A screen of crystals of space group Amm2 for a chosen effective electron mass

Goal: an effective electron mass of 0.63 mₑ, within 0.02 mₑ. Candidates: 12 crystals of space group Amm2. Method: PBEsol in Quantum ESPRESSO, one candidate per run. Each candidate's band gap has been calculated before. The values are listed below.

```
candidate	band gap (eV)
KHf2AlO6	3.1
Ag2Bi2TeSCl4	1.4
YSc3In2N6	0.8
K2NaLiTa4O12	2.3
Li4SiPCN3	1.4
SrTiO3	1.9
SrCaTi2O6	2.1
TaNbAg2O6	1.4
Ga4As3P	0.7
KZr2AlO6	3.3
Al8As5P3	1.2
KTi2AlO6	3.1
```

We use a trend from earlier results. In crystals of space group Amm2, the effective electron mass is mostly larger when the band gap is larger.

First candidate: YSc3In2N6. Result: 0.38 mₑ. Below the target. Next candidate: Al8As5P3, with a larger band gap of 1.2 eV. Result: 0.31 mₑ. This is further from the target, not closer. So band gap does not explain everything. The search continues after Al8As5P3. Since the result is too low, we choose a crystal with a larger band gap. This is SrTiO3, at 1.9 eV. Its result is 0.58 mₑ. From a straight line through the two most recent points, a band gap of about 2.0 eV is expected to meet the target. Among those left, SrCaTi2O6 (2.1 eV) is nearest, and its result is 0.63 mₑ. This crystal meets the target of 0.63 mₑ. The search ends after four runs.